Search among crystals that contain carbon for a crystal with a prescribed formation energy

The question addressed was which of 10 crystals that contain carbon attains a formation energy of −0.3825 eV/atom, within 0.0500 eV/atom. The formation energy was calculated successively for single candidates, using r2SCAN+rVV10 with VASP 6.6.1. The table below gives the volume per atom of each candidate, as obtained in earlier calculations.

| candidate | structure | volume per atom (Å³) |
|---|---|---|
| HfSiSnC | R3m | 17.18 |
| Ge2Sn3C | I-4m2 | 23.89 |
| ZrSi2C3 | P3m1 | 11.42 |
| Se2C | Pnma | 28.71 |
| CaGa2C2 | P2/m | 14.54 |
| HfSiC2 | P-4m2 | 12.99 |
| GePbC | P-3m1 | 20.15 |
| SiPbC2 | P-6m2 | 18.20 |
| Ti2CS2 | I4/mmm | 17.71 |
| SiC | P6_3mc | 10.29 |

Among crystals that contain carbon, a larger volume per atom has mostly been found together with a higher formation energy in earlier results. The choice of the next candidate is guided by this.

1. The first candidate was Ge2Sn3C, for which a formation energy of 0.4485 eV/atom was obtained.
2. A result above the target was obtained, so HfSiSnC was selected, having a smaller volume per atom of 17.18 Å³. The calculation gave 0.2248 eV/atom.
3. The value exceeds the target. Accordingly, ZrSi2C3, whose volume per atom is smaller at 11.42 Å³, was calculated next and yielded 0.4035 eV/atom.
4. Against expectation, the value for ZrSi2C3 lies further from the target. Evidently the volume per atom does not determine the outcome alone. The search was continued. Since the last result was too high, a candidate with a smaller volume per atom was taken. For SiC (10.29 Å³), −0.3642 eV/atom was obtained.

The target of −0.3825 eV/atom is thus met within the tolerance, and the search is concluded after four runs.